Target: a transverse speed of sound of 2.95 km/s, within 0.03 km/s. Candidates: 15 crystals of space group Pm-3. Each is calculated with SevenNet-l3i5 in SevenNet, one at a time.

The following table gives the volume per atom of every candidate. The values come from earlier calculations.

| candidate | volume per atom (Å³) |
|---|---|
| Mn6AlSi | 11.345 |
| AlInMo6 | 16.055 |
| V6FePd | 13.237 |
| Nb6InSn | 19.032 |
| V6AlP | 12.955 |
| Cr6FeNi | 11.489 |
| V6FeAu | 13.556 |
| Ta6SnSb | 18.773 |
| V6NiGe | 13.172 |
| V6NiSn | 13.999 |
| Nb6InPt | 18.205 |
| Mn6AlIn | 12.514 |
| Ta6FeNi | 16.783 |
| V6InSn | 15.454 |
| NaScPd6O8 | 12.132 |

Earlier data on crystals of space group Pm-3 show a trend. A larger volume per atom mostly comes with a lower transverse speed of sound.

1. The search begins with V6NiGe. The calculated transverse speed of sound is 2.50 km/s.
2. This is too low. A crystal with a smaller volume per atom is next: Mn6AlSi, with 11.345 Å³. It gives 3.84 km/s.
3. From a straight line through the last two points, the target lies near a volume per atom of 12.558 Å³. We take Mn6AlIn, at 12.514 Å³, and get 2.68 km/s.
4. Linear estimate: a volume per atom of about 12.242 Å³. Nearest candidate left: NaScPd6O8, with 12.132 Å³. Result: 2.11 km/s.
5. NaScPd6O8 did not follow the expected trend. Its result moved away from the target, so the volume per atom does not explain everything. The search continues. To bring the value up, a crystal with a smaller volume per atom is chosen. This is Cr6FeNi (11.489 Å³), which gives 2.97 km/s.

This is the crystal sought. The search ends after five runs.